To find the biaxial strain in the (001) plane that brings the in-plane stress of In2TeS (Fmmm) to 0.3 GPa, within a tolerance of 0.1 GPa, a sequence of PET-MAD-S 1.6 calculations was run with UPET. Because runs can be performed only at -1.6, -0.8, +0.8 and +1.6 %, the discussion that follows is confined to these settings.

The opening run is made at -1.6 % and returns -0.9 GPa.

The result so far was too low, and since more stretching needs more tensile stress, the next run used -0.8 %, which gave -0.4 GPa.

Linear estimation from the two most recent results places the target near +0.32 %. The closest setting on offer is +0.8 %, where the result is 0.4 GPa.

As this result falls within the tolerance around the target of 0.3 GPa, the search stopped at this point.